The minimum direct gap of InSe (single layer) should come to 1.88 eV, within 0.01 eV. The strain along a shortest lattice vector under uniaxial stress that achieves this is sought with PBEsol in VASP. At 0, +1, +2 and +4 % a run is possible, and at no other setting.

A first calculation at 0 % returns 2.01 eV.

Already at an end of the range, the first run gave a value that is too high. That leaves settings on one side only. Next is +2 %, which gives 1.88 eV. This lies within the tolerance. Done in two runs.